Screening films with (11-20) faces for a specified surface energy

Among 13 films with (11-20) faces, a crystal is sought with a surface energy of 0.575 J/m², within a tolerance of 0.070 J/m². The surface energy of each candidate is calculated in turn with r2SCAN+rVV10, using the unnamed plane-wave code.

Earlier calculations provide the mean nearest-neighbour distance for every candidate, as given in the following table.

| candidate | crystal structure | film | mean nearest-neighbour distance (Å) |
|---|---|---|---|
| K2PtC2(11-20) | P-3m1 | 10.4 Å | 2.0234 |
| BaNiF6(11-20) | R-3m | 7.3 Å | 1.8910 |
| In2O3(11-20) | R-3c | 5.5 Å | 2.0761 |
| CdPbTe2(11-20) | R-3m | 4.5 Å | 2.8496 |
| LaY3O6(11-20) | P3m1 | 7.4 Å | 2.1984 |
| SiC2(11-20) | P3m1 | 4.4 Å | 1.6360 |
| ZrGe2O6(11-20) | P-31m | 9.8 Å | 1.8686 |
| SnPbSeS(11-20) | R3m | 10.7 Å | 2.6674 |
| MgZnO2(11-20) | R3m | 4.8 Å | 1.8875 |
| InGaZnO4(11-20) | R3m | 8.4 Å | 1.9370 |
| NaBiO3(11-20) | R-3 | 8.4 Å | 2.1065 |
| NaCoO2(11-20) | R-3m | 5.8 Å | 1.9545 |
| BaMg2As2(11-20) | P-3m1 | 8.9 Å | 2.7454 |

For films with (11-20) faces, earlier results suggest that a larger mean nearest-neighbour distance usually accompanies a lower surface energy, and the candidates are chosen with this in mind.

The search begins with BaNiF6(11-20), whose surface energy is calculated to be 0.402 J/m².

To raise the result, the search moves to a smaller mean nearest-neighbour distance, selecting ZrGe2O6(11-20) (1.8686 Å). The value obtained is 1.630 J/m².

This result is too high, so a crystal with a larger mean nearest-neighbour distance is taken next: MgZnO2(11-20), with a mean nearest-neighbour distance of 1.8875 Å. It gives 1.508 J/m².

The search concluded without a result after three runs. Taken together with the guiding criterion, the computed values indicate a mean nearest-neighbour distance between 1.8875 Å and 1.8910 Å for the sought crystal, but no untried candidate lies within that range. Of the crystals studied, BaNiF6(11-20) came nearest, with 0.402 J/m².